Which of 10 crystals of four elements has a volume per atom of 23.405 Å³, within 0.700 Å³? The volume per atom is determined for one candidate at a time with the unnamed code using r2SCAN+rVV10.

The table below gives the mean atomic mass of each candidate, which is known beforehand.

| candidate | structure | mean atomic mass (u) |
|---|---|---|
| YSc3AlN5 | R3m | 32.08 |
| TiSi3Sn2O12 | P2 | 31.20 |
| Ti2Co2SbAs | P-4m2 | 68.38 |
| Sb2TeSeS | P2/m | 96.43 |
| Zn2SiSnP4 | I-4 | 50.18 |
| Hg2Pb2SeS3 | R3m | 123.84 |
| RbY2CuS4 | Cmcm | 56.88 |
| ScPbPCl2 | P-6m2 | 70.81 |
| NiIClO8 | R3 | 31.73 |
| NiAuSn6Bi2 | C2 | 138.59 |

For crystals of four elements, earlier results show that the mean atomic mass and the volume per atom mostly rise together, with a higher mean atomic mass usually coinciding with a larger volume per atom, and the search made use of this.

The first candidate is ScPbPCl2, whose volume per atom comes out as 34.877 Å³.

As the result exceeds the target, the search turns to a crystal with a lower mean atomic mass, namely TiSi3Sn2O12 (31.20 u), and obtains 14.338 Å³.

Joining the last two results by a straight line suggests a mean atomic mass near 48.69 u. The nearest remaining candidate is Zn2SiSnP4, with 50.18 u, for which the result is 20.508 Å³.

Drawing a straight line through the two most recent results places the target at a mean atomic mass of roughly 59.09 u, which leads to RbY2CuS4 (56.88 u) and a result of 23.049 Å³.

This crystal is therefore the one that was sought, and the search ended there.